At which biaxial strain in the (100) plane does the mean nearest-neighbour distance of Cd4PbSeS4 (I-4m2) come to 2.600 Å, within 0.002 Å? We answer this with calculations using SevenNet-l3i5+D3(BJ) in SevenNet. The setup permits runs at -3, -1.5, 0, +1.5 and +3 %. No intermediate or further settings enter the calculation.

At 0 %, the first calculation yields 2.590 Å.

So far the value is too low. We know that stretching a crystal usually moves its atoms apart. The next run therefore uses +1.5 % and returns 2.601 Å.

With this result inside the tolerance around the target of 2.600 Å, the search concludes after two runs.

Exactly 2.600 Å would follow at about +1.36 %, by interpolation between the runs.